At which share of Se replaced by Te does the density of ZnSe (zinc blende) come to 5.113 g/cm³, within 0.020 g/cm³? We run PBE calculations in Quantum ESPRESSO 7.5 to find out. At present the workflow accepts just the settings 0, 25, 50, 75 and 100 %.

The first run, at 50 %, gives 5.287 g/cm³. We are above the target, but one result cannot show the direction. A second run at 100 % gives 5.433 g/cm³. The last step goes the wrong way, so we turn to 25 %, on the other side. It gives 5.199 g/cm³. We keep the direction and extend the step to 0 %. The result is 5.104 g/cm³. The value is close enough to 5.113 g/cm³, so no further runs follow.